This search looks for a Young's modulus of 260.9 GPa, within 10.0 GPa, among 14 crystals of three elements. Each candidate is calculated in turn, using rigid-ion Morse in LAMMPS.

Earlier calculations give the volume per atom of every candidate. The values are listed below.

```
candidate,volume per atom (Å³)
SrZrO3 (cubic perovskite),14.38
SiGeO4 (Cmmm),8.87
SrCa4O5 (C2/m),14.24
TiSnO4 (Pmmm),11.23
Ba3MgO4 (Pm-3m),18.89
MnSnO3 (R3c),11.81
Li4SnO4 (Cmcm),10.54
Mg4Zn3O7 (C2/m),9.32
SrCaO2 (R-3m),15.20
Al2SnO5 (Pnma),11.35
MgCo2O3 (P3m1),12.01
Al2SnO5 (Cmcm),10.79
Sc2Ti2O7 (Fd-3m),11.09
Zr4TiO10 (R-3m),10.82
```

Earlier results for crystals of three elements show that those with a larger volume per atom mostly have a lower Young's modulus. This guides the choice.

The first candidate is Al2SnO5 (Cmcm). Its Young's modulus comes out as 221.2 GPa. This falls short. The next candidate, Mg4Zn3O7, has a smaller volume per atom of 9.32 Å³. Its result is 264.3 GPa. This crystal meets the target of 260.9 GPa. The search ends here.